We want to find the strain along [110] under uniaxial stress at which BaO2 (I4/mmm) has a transverse strain of 0.164 %, to within 0.040 %. The calculations are done with r2SCAN in VASP 6.6.1. For this question, only the settings -1.5, -0.75, +0.75 and +1.5 % are open to us in the runs.

At +0.75 %, the first calculation gives −0.168 %.

Known from physics: a crystal that is stretched in one direction usually shrinks across it. With the current value too low, the search moves to −0.75 % and obtains 0.183 %. Since this value is within the tolerance, we stop here, after two runs.